Calculations with LDA in Quantum ESPRESSO are used, one candidate at a time, to find which of 12 films with (111) faces reaches an electron affinity of 1.6 eV, allowing 0.1 eV.

For each candidate the band gap is already known from earlier calculations, and these values are collected in the following table.

\begin{tabular}{lrrr}
\hline
candidate & crystal structure & film & band gap (eV) \\
\hline
Ag2O(111) & Pn-3m & 5.4 Å & 0.76 \\
PbF2(111) & fluorite & 17.0 Å & 4.05 \\
K2Se(111) & antifluorite & 4.3 Å & 1.94 \\
Cu2O(111) & Pn-3m & 7.2 Å & 0.68 \\
Ge(111) & diamond & 13.0 Å, H-capped & 0.34 \\
C(111) & diamond & 10.3 Å, H-capped & 2.82 \\
Ag6SO2(111) & – & 8 Å, S at the surface & 1.01 \\
CaF2(111) & fluorite & 9.2 Å & 6.88 \\
K2S(111) & antifluorite & 16.6 Å & 2.19 \\
Ag6SeO2(111) & – & 8 Å, Se at the surface & 0.97 \\
Cs2GeCl6(111) & – & 11 Å, Cs at the surface & 2.10 \\
CsLiGeCl6(111) & – & 11 Å, Li at the surface & 1.76 \\
\hline
\end{tabular}

Among films with (111) faces, a larger band gap has generally gone together with a smaller electron affinity in earlier results, which helps to decide which candidate to try. First to be calculated is Ag2O(111), which comes out at 4.9 eV. As the result is too high, the search moves to a larger band gap and takes PbF2(111) (4.05 eV), which comes out at 2.6 eV. Since the result lies above the target, the next candidate should have a larger band gap. The crystal CaF2(111), with 6.88 eV, gives 1.5 eV. With this the result falls inside the tolerance, which identifies the crystal that was looked for.